**Selecting a crystal by its mean nearest-neighbour distance from among crystals that contain phosphorus**

Among 8 crystals that contain phosphorus, one is sought with a mean nearest-neighbour distance of 2.41 Å, within 0.01 Å. Since each mean nearest-neighbour distance must be calculated with PBE+D3(BJ) in GPAW, the candidates are taken one by one.

The candidates and their known mean atomic mass are as follows.

| candidate | mean atomic mass (u) |
|---|---|
| Ga3AsP2 (P3m1) | 57.67 |
| TaPbPCl (P3m1) | 113.64 |
| Pt2PBr (R3m) | 125.26 |
| AlInSbP (P3m1) | 73.63 |
| WPF (P-6m2) | 77.94 |
| Al2AsPSe4S4 (P2) | 50.33 |
| NiPS3 (C2/m) | 37.17 |
| PSeS (C2/m) | 47.34 |

Among crystals that contain phosphorus, a higher mean atomic mass has mostly been found together with a larger mean nearest-neighbour distance in earlier results. The search makes use of this.

The search opens with PSeS. Its mean nearest-neighbour distance is 2.22 Å.

This is too low, so a crystal with a higher mean atomic mass is chosen next: WPF, with a mean atomic mass of 77.94 u. It gives 2.41 Å.

This agrees with the target of 2.41 Å within the tolerance, which identifies the crystal sought after two runs.